The aim of this search is to find the biaxial strain in the (001) plane at which the band gap of TeO2 (P4_32_12) reaches 3.99 eV, within 0.02 eV. Each setting is checked by a calculation with HSE06@PBE in GPAW. These calculations start from structures relaxed in a preceding step with PBE. Runs are possible only at the following settings: -1.6, -0.8, 0, +0.8 and +1.6 %.

Starting at 0 %, the workflow obtains 3.88 eV.

As the result is too low and the direction of change is not yet known, the workflow tries -0.8 % next and obtains 3.94 eV.

Drawing a straight line through the two most recent results puts the target near -1.47 %, so the next run uses the closest available setting, -1.6 %, and obtains 3.98 eV.

The value is close enough to the target, and the workflow ends the search at this point.